Here the thickness of a film with (10-11) faces is varied until the density of states near the Fermi level of Zr3O2 (R-3c) comes to 0.369 states/eV per atom, allowing 0.010 states/eV per atom either way. Each run is an HSE06 calculation in the unnamed code. The atomic positions and cell shapes were taken from a prior r2SCAN relaxation. Only the following settings can be run: 6.9, 9.2, 11.5 and 13.8 Å.

The first calculation is at 9.2 Å and yields 0.423 states/eV per atom. That is too high, and from one run alone it is not clear which way to go, so a second run is made at 11.5 Å. It gives 0.362 states/eV per atom. That is within tolerance of the target, so the search stops here.